At which pressure does the mean nearest-neighbour distance of WMoO6 (P4/mmm) reach 1.9112 Å, within 0.0010 Å? Calculations with MACE-MPA-0 in MACE answer this question. Calculations can only be run at 0, 2.5, 5 and 7.5 GPa.

The first run, at 0 GPa, gives 1.9267 Å. So far the value is too high. Since pressure usually brings the atoms closer together, the next setting lies on the side that corrects this, and 2.5 GPa gives 1.9187 Å. The last two runs, joined by a straight line, point to about 4.8 GPa. Taking the nearest setting, 5 GPa, gives 1.9111 Å. The target of 1.9112 Å is met within the tolerance, and no further runs are needed.